### Screening crystals of space group Cm for a set value of band gap

The task is to find, among 10 crystals of space group Cm, one with a band gap of 0.857 eV within 0.080 eV. The band gap is calculated with HSE06@PBE in GPAW 26.7.0, candidate by candidate. The crystal structures were relaxed beforehand with PBE. For guidance, the table gives the mean atomic mass of every candidate, already known.

| candidate | mean atomic mass (u) |
|---|---|
| ZnCd3Se4 | 89.81 |
| Zn2Ga3InO8 | 41.62 |
| HfNb2GeO8 | 47.08 |
| Al7InAs3P5 | 42.71 |
| AlGaB4As6 | 49.12 |
| GaIn3O6 | 51.02 |
| K4P3Br3 | 48.90 |
| In6AsP5 | 76.56 |
| Mg3ZnO4 | 25.29 |
| Al3GaB2P6 | 29.84 |

For crystals of space group Cm, earlier results link a higher mean atomic mass mostly to a smaller band gap. The next candidate is chosen accordingly. Starting with GaIn3O6, we obtain a band gap of 2.304 eV. The result is above the target, so the next candidate has a higher mean atomic mass. In6AsP5, at 76.56 u, gives 0.894 eV. With the target, 0.857 eV, met, this is the crystal sought. The search ends after two runs.